**Search over biaxial strain in the (010) plane for a set density in Ge2SeS (Pmn2_1)**

Calculations with rev-vdW-DF2, run in VASP 6.6.1, are used to find the biaxial strain in the (010) plane at which Ge2SeS (Pmn2_1) has a density of 4.68 g/cm³ to within 0.01 g/cm³. Calculations are restricted to -0.8, 0, +0.8 and +1.6 %, with no values in between.

At 0 %, the first result is 4.80 g/cm³.

The value so far is too high. Since stretching a crystal usually lowers its density, the next setting is +1.6 %, which gives 4.68 g/cm³.

That is close enough to 4.68 g/cm³, and the search finishes here.